# Selection of a crystal of prescribed ionisation energy from films that contain germanium

For 13 films that contain germanium, the ionisation energy is computed candidate by candidate with PBEsol in Quantum ESPRESSO 7.5 until one reaches 4.69 eV within 0.10 eV. The band gap of the candidates, known from previous calculations, is listed below.

| candidate | crystal structure | film | band gap (eV) |
|---|---|---|---|
| Si2GeC(100) | Pmn2_1 | 9.9 Å | 0.35 |
| Si2GeSnC2(11-20) | P3m1 | 7.0 Å | 0.00 |
| Si5Ge(100) | I-4m2 | 7.7 Å, H-capped | 1.08 |
| ZrGeO4(101) | I4_1/a | 4.4 Å | 3.31 |
| Ge3Sn(11-20) | R3m | 4.2 Å, H-capped | 1.60 |
| Si2Ge(010) | Imma | 11.7 Å, H-capped | 0.76 |
| Ge3F(111) | – | 10 Å, H-capped, F at the surface | 0.17 |
| Si3Ge(11-20) | R3m | 3.9 Å, H-capped | 2.05 |
| ZrGeTe4(110) | Cmc2_1 | 7.7 Å | 0.57 |
| Si2Ge2H(010) | – | 13 Å, H-capped, H at the surface | 0.40 |
| HfGeO4(001) | P2/c | 7.4 Å | 2.62 |
| RbGeCl3(100) | P2_1/m | 16.4 Å | 3.67 |
| Li2ZnGeO4(010) | C2/m | 7.3 Å | 2.29 |

Earlier results for films that contain germanium show that a larger band gap mostly accompanies a higher ionisation energy. This trend guides the choice of candidates.

For Si3Ge(11-20), the first candidate, the calculated ionisation energy is 5.02 eV. The next candidate, Ge3Sn(11-20), has a smaller band gap of 1.60 eV, chosen because the last result was too high. Its result is 4.90 eV. A straight line through the last two results places the target at a band gap of about 0.81 eV. The closest remaining candidate is Si2Ge(010) (0.76 eV), which gives 4.43 eV. Linear estimate: band gap of about 1.22 eV. Among the remaining candidates, Si5Ge(100) (1.08 eV) is nearest and yields 4.66 eV. As this result lies within tolerance of the target value, this crystal is the one sought.